Which of 17 crystals that contain palladium reaches a maximum zone-centre phonon frequency without LO shift of 249.53 cm⁻¹, within 7.00 cm⁻¹? To answer this, the maximum zone-centre phonon frequency without LO shift is calculated with PET-OMat-S in UPET, one candidate after another.

As a starting point, the table below collects the mean nearest-neighbour distance of each candidate, as obtained in earlier calculations.

| candidate | structure | mean nearest-neighbour distance (Å) |
|---|---|---|
| PdRuSi2 | P2_1 | 2.467 |
| Nb4Pd3P8 | P-4m2 | 2.514 |
| Co2AgPd2Si5 | P4mm | 2.527 |
| CoPd3Si2Ge2 | Pm | 2.413 |
| FeCoPd2 | F-43m | 2.619 |
| MnFeNiPd | Pmmm | 2.615 |
| Co2PdRuSi8 | R3m | 2.346 |
| Co2PdRuGe4 | Pm | 2.414 |
| Ni2Pd2SiGe3 | Pm | 2.417 |
| CoPdGe | P4/nmm | 2.397 |
| MnFe2CoPd2 | P2/m | 2.522 |
| Zn4CdAu2Pd | R-3m | 2.680 |
| ZrPdTe4 | P-3m1 | 2.814 |
| Li2Pd7Pt7 | Cm | 2.753 |
| Mn2PdPt | Pmmm | 2.712 |
| MnFe2Ni5Pd4 | Pmmm | 2.570 |
| NiPd2Si6 | I4/mmm | 2.436 |

The choice of candidates is guided by earlier results for crystals that contain palladium, in which the maximum zone-centre phonon frequency without LO shift is mostly lower where the mean nearest-neighbour distance is larger.

1. For the first candidate, Ni2Pd2SiGe3, the result is 374.52 cm⁻¹.
2. Since this is too high, a crystal with a larger mean nearest-neighbour distance is taken next: Zn4CdAu2Pd, with a mean nearest-neighbour distance of 2.680 Å, which gives 160.98 cm⁻¹.
3. Drawing a straight line through the two most recent results places the target near a mean nearest-neighbour distance of 2.571 Å, so MnFe2Ni5Pd4, the closest of those left at 2.570 Å, is calculated next and yields 251.30 cm⁻¹.

The search concludes with MnFe2Ni5Pd4, which reaches 251.30 cm⁻¹ and so meets the target of 249.53 cm⁻¹ after three runs.